Calculations with PET-OMAD-S in UPET 0.3.1 are used to find the share of Si replaced by Ge at which the lattice parameter b of TiSi (Pnma) is 3.6334 Å, within 0.0010 Å. Only the settings 0, 6.25, 12.5 and 25 % are accessible to the calculations.

Starting at 6.25 %, the calculation returns 3.6265 Å. The first result lies below the target, but the direction in which to proceed cannot be inferred from one run. At 12.5 %, the value is 3.6335 Å.

With this result inside the tolerance, the search ends. Interpolation between the runs places the setting for exactly 3.6334 Å at about 12.41 %.